We search 10 crystals of four elements for a volume per atom of 10.067 Å³ within 0.200 Å³, calculating each candidate separately with SevenNet-0 in SevenNet.

We already know the mean atomic mass of every candidate, as the following table shows.

| candidate | mean atomic mass (u) |
|---|---|
| Li2Be2CS (P4mm) | 12.7 |
| Co3PtSiGe (Pm) | 78.8 |
| AlCdAsS (R3m) | 61.6 |
| LuGaAg2O4 (C2/m) | 65.6 |
| Sr2HfTiO6 (Amm2) | 49.8 |
| LaLuAl2O6 (Pmma) | 46.4 |
| AlAgRhRu (F-43m) | 84.7 |
| YScB2N4 (Cm) | 26.4 |
| HfTiCrN3 (Imm2) | 53.4 |
| Ba3Ti2TaO9 (P-3m1) | 55.5 |

For crystals of four elements, earlier results link a higher mean atomic mass to a larger volume per atom in most cases, and the choice of the next candidate follows this trend.

1. The first candidate is Co3PtSiGe, with a volume per atom of 12.369 Å³.
2. Too high, so we choose LuGaAg2O4, whose mean atomic mass is lower at 65.6 u. Its result is 14.228 Å³.
3. With LuGaAg2O4, the value moves away from the target, which shows that the mean atomic mass is not the only factor at work. Since the value is too high, we move to a lower mean atomic mass and calculate LaLuAl2O6 (46.4 u), which yields 10.641 Å³.
4. Since the value is too high, we move to a lower mean atomic mass and calculate YScB2N4 (26.4 u), which yields 12.290 Å³.
5. Against the rule of thumb, YScB2N4 lands further from the target. The mean atomic mass alone does not decide the outcome. To bring the value down, the next candidate is Li2Be2CS, with a lower mean atomic mass of 12.7 u. It gives 9.904 Å³.

The result falls within the tolerance of the target, so this crystal is the one sought, found after five runs.